Search for the pressure that gives AlGaAsP (Pmm2) a target band gap

The question is at which pressure the band gap of AlGaAsP (Pmm2) reaches 1.13 eV, within 0.01 eV. Calculations with PBE in FLEUR answer it. Structures were not relaxed in this step. They had been relaxed beforehand with PBEsol. The set of accessible settings is limited to 0, 1.5, 3 and 4.5 GPa.

The first run is made at 1.5 GPa. It gives 1.21 eV. The result lies above the target. The direction of change is not yet known. A second run follows at 4.5 GPa. It gives 1.13 eV. This lies within the tolerance. The search ends after two runs.